Finding a crystal with a given effective hole mass among crystals of space group Cm

The candidates are 10 crystals of space group Cm. The goal is an effective hole mass of 0.18 mₑ, within 0.02 mₑ. We calculate the effective hole mass of one candidate after another, with PBEsol in the unnamed code. Earlier calculations give the minimum direct gap of each candidate. The table lists them.

| candidate | minimum direct gap (eV) |
|---|---|
| AlGa4InAs6 | 0.460 |
| Ga4AsP3 | 1.325 |
| AlB5As2P4 | 1.332 |
| AlGaInAs3 | 0.516 |
| MgZn6CdO8 | 0.766 |
| Na3Y3Se5S | 2.266 |
| Al5In3P8 | 1.503 |
| CaMg3Se4 | 2.396 |
| Si4SnC5 | 1.290 |
| AlGa3As2P2 | 1.169 |

The rule for crystals of space group Cm is simple. A larger minimum direct gap mostly comes with a larger effective hole mass. So minimum direct gap guides the search. The calculation for Na3Y3Se5S comes first. It gives an effective hole mass of 0.44 mₑ. That is too high. So a crystal with a smaller minimum direct gap is next: AlB5As2P4, with 1.332 eV. It gives 0.25 mₑ. A straight line through the last two results puts the target at a minimum direct gap of about 0.988 eV. Of those left, AlGa3As2P2 comes nearest, with 1.169 eV. It gives 0.17 mₑ. This crystal fits. The search stops here.